### Adjustment of the band gap of Nb2MoO8 (Cmm2) by variation of the biaxial strain in the (001) plane

This page records a search for the biaxial strain in the (001) plane that gives Nb2MoO8 (Cmm2) a band gap of 1.676 eV, within 0.020 eV. All runs were made with MGGAC in VASP. Prior to these calculations, the structures were relaxed with HSE06. Runs can be performed at the following settings only: 0, +1, +2 and +3 %.

A starting run at 0 % yields 1.857 eV. Too high a value was returned by the first run, made at an extreme setting. This left settings on a single side, of which +2 % was taken next. It gave 1.705 eV. Since the last step was in the right direction but too small, +3 % is calculated next, yielding 1.627 eV. Since no setting lies between +2 % and +3 %, and neither of their results is within the tolerance of the target, the search stops here. The target of 1.676 eV is bracketed by the two results. The closest result is 1.705 eV, at +2 %, and a straight-line estimate gives about +2.4 % for 1.676 eV.